Search among 15 crystals that contain selenium for one with a minimum direct gap of 1.582 eV, with a tolerance of 0.060 eV. The minimum direct gap of each candidate is calculated in turn, with PBE+D3(BJ) in the unnamed code.

From earlier runs, the mean nearest-neighbour distance of each candidate is as follows.

| candidate | structure | mean nearest-neighbour distance (Å) |
|---|---|---|
| Al8Se5S3 | Pm | 2.375 |
| Sn2SeS3 | C2/m | 2.596 |
| Al4Se3S3 | P2/m | 2.405 |
| GaInSeS | R3m | 2.506 |
| W4Se3S5 | P3m1 | 2.451 |
| Mo2Se3S | P-6m2 | 2.486 |
| Bi3AsTe3Se3 | R3m | 2.935 |
| ZnPbTeSe | R3m | 2.700 |
| WSe2 | P6_3/mmc | 2.534 |
| Sb2Se3 | C2/m | 2.663 |
| MoSeS | P-3m1 | 2.444 |
| Bi2SeO5 | Aem2 | 1.954 |
| Bi4SeS5 | Pm | 2.786 |
| WMo3Se2S6 | Pm | 2.420 |
| Ga2In2TeSe3 | Cm | 2.556 |

Guiding the choice: in earlier results for crystals that contain selenium, those with a larger mean nearest-neighbour distance mostly had a smaller minimum direct gap.

Sn2SeS3 is calculated first and gives 1.087 eV. Below target, so the next pick is MoSeS, whose mean nearest-neighbour distance, 2.444 Å, is smaller. Result: 1.585 eV. The search ends with MoSeS, which gives 1.585 eV, close enough to 1.582 eV.